Using Quantum ESPRESSO with AM05, we go through 12 crystals of space group I-4m2, one at a time, to find a density of 5.7 g/cm³ within 0.1 g/cm³.

Below, each candidate is listed with its mean atomic mass, which we already know.

```
candidate,mean atomic mass (u)
ZnCd2Te3,112.17
In3Sb2As,110.48
CaZn2O3,36.47
In3AsP2,80.22
Cd2HgTe3,134.70
TaAlO4,45.32
YTaO4,55.64
MgZn2O3,33.84
ScTaO4,48.32
B3PN2,15.24
Zn2CdO3,48.53
YV2BiO8,43.98
```

For crystals of space group I-4m2, earlier results suggest a simple guide: a higher mean atomic mass usually comes with a higher density.

The first candidate is B3PN2, with a density of 3.3 g/cm³. With the result below the target, the next choice is In3Sb2As, which has a higher mean atomic mass of 110.48 u. Its result is 5.6 g/cm³. This crystal is the one we were looking for, and the search stops here.